## Adjusting thickness of a film with (001) faces to reach a specified electron affinity in Li4PH (I4_1/a)

Target: an electron affinity of 1.774 eV (tolerance 0.010 eV) for Li4PH (I4_1/a), to be reached by adjusting the thickness of a film with (001) faces. Method HSE06@PBE, code GPAW. Geometries were taken from a prior relaxation with r2SCAN. Runs are possible at 6, 9, 12.1 and 15.1 Å only.

A first calculation at 6 Å yields 1.556 eV. Too low at the extreme setting, so the next run moves inward. At 9 Å the result is 1.663 eV. Still short of the target in the same direction, so the next run is at 15.1 Å. It gives 1.801 eV. The target is bracketed by 9 Å and 15.1 Å. Running at 12.1 Å, in between, gives 1.773 eV. That meets the target of 1.774 eV. Search complete.